### Locating a crystal with a given ionisation energy among films that contain aluminium

The task is to find, among 10 films that contain aluminium, one with an ionisation energy of 5.248 eV within 0.020 eV. Candidates are calculated one after another using r2SCAN in GPAW 26.7.0. Before these calculations, all structures were relaxed using PBEsol.

The following table gives the band gap for each candidate, as found in earlier calculations.

| candidate | crystal structure | film | band gap (eV) |
|---|---|---|---|
| AlGaBP3(010) | Imm2 | 3.6 Å | 1.55 |
| Al2GaInP4(010) | Cm | 5.9 Å | 0.77 |
| Al2Ga4Sb3As3(11-20) | – | 8 Å, Sb at the surface | 0.74 |
| AlGa2AsP2(100) | I-4m2 | 3.9 Å | 2.10 |
| AlGaSbP(11-20) | P3m1 | 6.1 Å | 0.63 |
| AlN(10-10) | wurtzite | 16.2 Å | 3.29 |
| AlGa2P3(100) | I-4m2 | 3.9 Å | 2.34 |
| AlAs(110) | zinc blende | 16.1 Å | 1.31 |
| Al2GaAs3(010) | Imm2 | 18.1 Å | 1.26 |
| Al2GaIn2P5(010) | Cm | 6.0 Å | 0.83 |

Among films that contain aluminium, a larger band gap has mostly gone with a higher ionisation energy in earlier results. This helps us decide which candidate to try.

1. For Al2GaIn2P5(010), the first candidate, the calculated ionisation energy is 5.694 eV.
2. Too high. A smaller band gap should help, so AlGaSbP(11-20) is next, with a band gap of 0.63 eV. It gives 5.253 eV.

That matches the target of 5.248 eV within the tolerance, and the search is complete after two runs.